**Screening crystals that contain magnesium for a target effective hole mass**

Which of 10 crystals that contain magnesium has an effective hole mass of 0.63 mₑ, within 0.10 mₑ? The effective hole mass is calculated with r2SCAN in VASP, one candidate at a time. Structures were relaxed beforehand with PBEsol. Known band gap of the candidates, from earlier calculations, is listed below.

```
candidate           band gap (eV)
MgCd4O5 (I-4m2)              0.47
Mg2Cd2HgSe4S (Pm)            0.94
Mg3ScGaO6 (R3m)              3.30
Mg3AlInO6 (R3m)              2.15
MgZnCd2Te4 (P-42m)           1.78
MgHg2S3 (I-4m2)              0.90
BaSr3Mg2P3Cl3 (Cm)           0.81
Mg3Al2O6 (R3m)               4.41
MgZnAl4O8 (F-43m)            5.22
MgTa2O6 (P4_2/mnm)           3.36
```

The choice is guided by earlier results for crystals that contain magnesium: where the band gap is larger, the effective hole mass is mostly larger as well.

The first candidate is Mg3AlInO6. Its effective hole mass comes out at 3.73 mₑ. That is too high, so a crystal with a smaller band gap is next: MgCd4O5, at 0.47 eV. It gives 0.37 mₑ. On a straight line through the last two points, the target lies near a band gap of 0.60 eV. BaSr3Mg2P3Cl3 (0.81 eV) is nearest and yields 1.16 mₑ. Outcome: no match. The results and the search rule set a window for band gap from 0.47 eV to 0.81 eV. No untried candidate lies in the window. The closest result was 0.37 mₑ, for MgCd4O5.